Among 13 bismuth-doped crystals, I wanted to find one with a change in volume per atom of 1.61 %, allowing 0.20 %. Rather than calculating all of them, I computed the change in volume per atom with r2SCAN in VASP for one candidate after another.

The table below gives the distance to the site's neighbours for each candidate, as obtained in earlier calculations.

```
candidate	crystal structure	defect	mean distance to neighbours (Å)
ZnSnO3	R32	Bi-doped, cell of 40 atoms	2.3399
Al4SbAs3	Pmm2	Bi-doped, cell of 32 atoms	2.6744
AlAs	zinc blende	Bi-doped, cell of 54 atoms	2.6379
Si2Ge3C	P3m1	Bi-doped, cell of 24 atoms	2.6163
ZrTiO4	P2/c	Bi-doped, cell of 24 atoms	2.3744
HfVO4	Pmn2_1	Bi-doped, cell of 24 atoms	2.2919
SrHfO3	cubic perovskite	Bi-doped, cell of 40 atoms	2.1395
Pb7Se2S5	P-1	Bi-doped, cell of 28 atoms	2.9088
Si2Ge2C	R3m	Bi-doped, cell of 30 atoms	2.6319
SrCuO2	P4/mmm	Bi-doped, cell of 32 atoms	2.1806
Si	C2/m	Bi-doped, cell of 32 atoms	2.6843
Si2GeC	P3m1	Bi-doped, cell of 36 atoms	2.5341
ZrGeO4	I4_1/a	Bi-doped, cell of 24 atoms	2.0969
```

Earlier results for bismuth-doped crystals show that those with a larger distance to the site's neighbours mostly have a smaller change in volume per atom. I use this to guide the choice of the next candidate.

I began with Bi-doped AlAs, for which the change in volume per atom comes out as 1.27 %. As the value is too low, I went on to Bi-doped Si2Ge3C, whose distance to the site's neighbours of 2.6163 Å is smaller. The calculation gives 3.76 %. Too high. The next choice is therefore Bi-doped Si2Ge2C, with a larger distance to the site's neighbours of 2.6319 Å. Its result is 2.49 %. The search therefore ends without a match. Taken together with the rule I followed in choosing candidates, the results so far place the wanted crystal at a distance to the site's neighbours between 2.6319 Å and 2.6379 Å, yet none of the candidates I have not tried falls in that interval. The nearest result came from Bi-doped AlAs, at 1.27 %.